This search runs through 12 crystals of space group Pmc2_1 that contain germanium, one PET-OMat-S calculation in UPET at a time, until a longitudinal speed of sound of 5.253 km/s, within 0.060 km/s, turns up. Each candidate's mean nearest-neighbour distance comes from earlier calculations and appears in the table below.

\begin{tabular}{lr}
\hline
candidate & mean nearest-neighbour distance (Å) \\
\hline
TiPtGe2 & 2.5695 \\
TaVGe4 & 2.6177 \\
NiPdSiGe & 2.3806 \\
Hf2SiGe & 2.6332 \\
Ni2SiGe & 2.3205 \\
ZrPtGe2 & 2.6247 \\
NiRuGe2 & 2.4137 \\
SiGeSn2N4 & 1.9157 \\
V2SiGe & 2.4610 \\
NiIrSiGe & 2.3834 \\
VCo4Ge & 2.3954 \\
CoPdGe2 & 2.4026 \\
\hline
\end{tabular}

For crystals of space group Pmc2_1 that contain germanium, earlier results link the two properties in opposite directions: where the mean nearest-neighbour distance is larger, the longitudinal speed of sound is mostly lower. That pattern steers the search.

For NiIrSiGe, the first candidate, the calculation returns 5.045 km/s. To raise the value, we try Ni2SiGe, with a mean nearest-neighbour distance of 2.3205 Å, which is smaller. It returns 5.626 km/s. A straight line through the last two results puts the target at a mean nearest-neighbour distance of about 2.3609 Å. Of the remaining candidates, NiPdSiGe comes nearest with 2.3806 Å, and it gives 5.251 km/s. The result meets the target of 5.253 km/s, so this crystal is the answer.